The question in this section is which of 9 crystals that contain aluminium has a density of 3.608 g/cm³, to within 0.060 g/cm³. The density was calculated one candidate at a time with PBE+D3 in CP2K.

The table below gives the mean atomic mass of every candidate, which was known beforehand.

| candidate | structure | mean atomic mass (u) |
|---|---|---|
| Al5Ga2As5P2 | R3m | 50.8 |
| AlInCu2S4 | I-4 | 49.6 |
| AlIn4As5 | I-4m2 | 86.1 |
| AlGaIn2As2P2 | Pmm2 | 67.3 |
| AlN | wurtzite | 20.5 |
| MgAl2Cu | Cmcm | 35.5 |
| AlB3N4 | R3m | 14.4 |
| AlGa2InAs4 | P-4m2 | 72.6 |
| Al4SbAs3 | Amm2 | 56.8 |

For crystals that contain aluminium, earlier results suggest that a higher mean atomic mass usually goes with a higher density. This trend helped to decide which candidate to try next.

1. I began with AlInCu2S4, which gives 4.176 g/cm³.
2. The value is above the target, so the next candidate has a lower mean atomic mass. This is MgAl2Cu (35.5 u), which gives 3.616 g/cm³.

This lies close enough to the target of 3.608 g/cm³, so the search ended with this crystal after two runs.